The target is a surface energy of 1.887 J/m², within 0.040 J/m². The candidates are 12 films that contain aluminium. They are calculated one after the other with EAM in LAMMPS.

For each candidate, the mean nearest-neighbour distance is known from earlier calculations. The table shows these values.

| candidate | crystal structure | film | mean nearest-neighbour distance (Å) |
|---|---|---|---|
| AlFe3(110) | Fm-3m | 6.1 Å | 2.515 |
| Al5Ag(100) | C2/m | 21.0 Å | 2.837 |
| TiAlCu2(110) | P4mm | 8.3 Å | 2.582 |
| Al7Co(010) | C2/m | 4.3 Å | 2.609 |
| Al2CoNi(100) | I4/mmm | 8.1 Å | 2.438 |
| Al4CuPt(101) | P4/mmm | 6.7 Å | 2.558 |
| Al2Cu(10-10) | P-3m1 | 9.8 Å | 2.643 |
| TiAl2(010) | Cmmm | 12.2 Å | 2.814 |
| Al4Cu3(100) | C2/m | 13.0 Å | 2.552 |
| AlNi(110) | CsCl type | 10.1 Å | 2.437 |
| Al4Ni3(001) | C2/m | 13.5 Å | 2.393 |
| AlFeCo2(110) | P4/mmm | 4.0 Å | 2.459 |

Earlier work on films that contain aluminium links mean nearest-neighbour distance to surface energy. A larger mean nearest-neighbour distance mostly comes with a lower surface energy. The choice of candidates follows this.

1. For the first candidate, Al5Ag(100), the surface energy is 0.980 J/m².
2. The result is below the target, so we pick a crystal with a smaller mean nearest-neighbour distance. This is Al4CuPt(101), with 2.558 Å. It yields 0.606 J/m².
3. With Al4CuPt(101), the value went the wrong way. The mean nearest-neighbour distance alone does not decide the outcome. We go on. Since the result is too low, the next choice is AlNi(110), with a smaller mean nearest-neighbour distance of 2.437 Å. The calculation gives 1.895 J/m².

The search ends with AlNi(110), at 1.895 J/m², after three runs.